Among 13 crystals of three elements, one with a mean nearest-neighbour distance of 2.44 Å (tolerance 0.03 Å) is sought. The mean nearest-neighbour distance is calculated candidate by candidate using PET-MAD-S 1.6 in UPET 0.3.1.

Each candidate's mean atomic mass is available beforehand and is given in the table.

| candidate | mean atomic mass (u) |
|---|---|
| Cs3VO4 (I-42m) | 64.21 |
| Zr3TiN2 (Amm2) | 58.26 |
| W2MoSe9 (P-3m1) | 97.86 |
| MgSnSb2 (R3m) | 96.63 |
| Si10Ge5Sn (P1) | 47.67 |
| InAu2Bi (P-6m2) | 179.44 |
| HgPb3S4 (R-3m) | 118.80 |
| Ta4CN (P312) | 124.97 |
| ZnHgSe2 (R-3m) | 105.98 |
| Zn3SeS2 (R3) | 56.54 |
| TaNbSi2 (P-6m2) | 82.51 |
| Ga3BSb4 (P3m1) | 88.38 |
| ZnHgSe2 (P6_3mc) | 105.98 |

Candidates are picked using a trend seen in earlier results for crystals of three elements, where a higher mean atomic mass mostly goes with a larger mean nearest-neighbour distance. The search starts with HgPb3S4, which gives 2.92 Å. The value is above the target. The next candidate has a lower mean atomic mass: Zn3SeS2, at 56.54 u, which gives 2.35 Å. A straight line through the last two results puts the target at a mean atomic mass of about 66.37 u. Of the candidates left, Cs3VO4 comes nearest (64.21 u), and it gives 2.18 Å. Cs3VO4 goes against the expected trend, moving the result away from the target. Other factors besides the mean atomic mass must matter. As the result is too low, the search moves to a higher mean atomic mass, choosing W2MoSe9 (97.86 u). This gives 2.43 Å. With this result the crystal sought has been found, and the search ends.